Selecting from crystals of space group P4/mmm by transverse speed of sound

Aim: among 14 crystals of space group P4/mmm, find one with a transverse speed of sound of 1.905 km/s, within 0.080 km/s. Candidates are calculated one by one with PBEsol in VASP.

Candidates and their volume per atom from prior calculations:

```
candidate,volume per atom (Å³)
Ga2CoRu,12.457
FePt,13.316
TaWC2,10.607
BaNaZr2O6,14.421
K2AlF5,16.131
BaNbPO2,16.909
HfNbC2,11.556
BaHfZn2,22.569
BaSrPCl,30.573
Rb2TaNbO6,13.059
ZrHf3N4,11.442
Sc2CuAg,18.070
BeNiPt2,12.171
MgTaPt2,15.650
```

For crystals of space group P4/mmm, volume per atom and transverse speed of sound have mostly moved in opposite directions in earlier results: a larger volume per atom, a lower transverse speed of sound. Candidates are picked accordingly. Run 1: MgTaPt2. Result 2.478 km/s. A larger volume per atom should lower the result. Candidate Sc2CuAg (18.070 Å³) gives 2.448 km/s. The result is too high. The next candidate is BaHfZn2, with a larger volume per atom of 22.569 Å³. It gives 1.911 km/s. This crystal is the one sought. Search complete.